# Selecting from crystals that contain bromine by longitudinal speed of sound

Which of 11 crystals that contain bromine has a longitudinal speed of sound of 3.245 km/s, within 0.040 km/s? The longitudinal speed of sound is calculated with WC in SIESTA, one candidate at a time. The mean nearest-neighbour distance of each candidate is known from earlier calculations:

\begin{tabular}{lrr}
\hline
candidate & structure & mean nearest-neighbour distance (Å) \\
\hline
LiAg2Br3 & Cmmm & 2.810 \\
CsBr & rock salt & 3.590 \\
Cs2AgBiBr6 & Fm-3m & 3.012 \\
Cs2AgAsBr6 & Fm-3m & 2.910 \\
Cs2BrCl & Heusler & 3.588 \\
Cs2IBr & Heusler & 3.785 \\
Tl2BrCl & R-3m & 3.201 \\
In2BrCl & R-3m & 3.168 \\
Cs2InAgBr6 & Fm-3m & 2.947 \\
Sr2AsBr & R-3m & 3.112 \\
CsBr & CsCl type & 3.656 \\
\hline
\end{tabular}

The search relies on a trend seen in earlier results for crystals that contain bromine. Those with a larger mean nearest-neighbour distance mostly have a lower longitudinal speed of sound. The first candidate is Cs2BrCl. Its longitudinal speed of sound comes out as 2.892 km/s. Since the value is too low, In2BrCl is chosen next for its smaller mean nearest-neighbour distance, 3.168 Å. It gives 2.681 km/s. This is against the rule of thumb: In2BrCl lies further from the target. Other factors besides the mean nearest-neighbour distance matter. The search continues. Since the value is too low, Cs2AgAsBr6 is chosen next for its smaller mean nearest-neighbour distance, 2.910 Å. It gives 3.120 km/s. A linear estimate through the last two points gives a mean nearest-neighbour distance of about 2.837 Å. The nearest candidate still untried is LiAg2Br3, at 2.810 Å, and it gives 3.254 km/s. With 3.254 km/s, LiAg2Br3 meets the target. In total, four runs were made.